# Choosing among crystals of three elements by longitudinal speed of sound

In this exercise, the longitudinal speed of sound of 11 crystals of three elements is calculated one candidate at a time, using SevenNet-0 in SevenNet 0.13.0, until one comes within 0.100 km/s of 4.045 km/s. From previous calculations we already know the volume per atom of each candidate. These values are collected in the following table.

```
candidate  structure  volume per atom (Å³)
Fe7CoPt8        Cmmm                13.852
Ta3V2N5        P-6m2                10.200
GaFeCo2      Heusler                11.718
Cd2TeSe       P4/mmm                26.515
TiNbN2        P4/mmm                10.376
Gd3ZnC         Pm-3m                23.996
Pb2TeSe         R-3m                32.758
NaInO         P4/mmm                17.385
NiCuRh          I4mm                12.434
CoRu4Mo3          C2                14.455
Zr2SN           R-3m                15.348
```

For crystals of three elements, previous calculations suggest that as the volume per atom rises, the longitudinal speed of sound tends to fall. We choose the next candidate on that basis. For Pb2TeSe, the first candidate, the calculated longitudinal speed of sound is 2.963 km/s. The value lies below the target, and the next choice is therefore Cd2TeSe, with a smaller volume per atom of 26.515 Å³. Its result is 3.438 km/s. From a straight line through the two most recent results, we need a volume per atom of about 18.537 Å³. NaInO, with 17.385 Å³, is the closest of the remaining candidates and gives 3.982 km/s. As this falls within the tolerance, the search ends with this crystal, after three runs in total.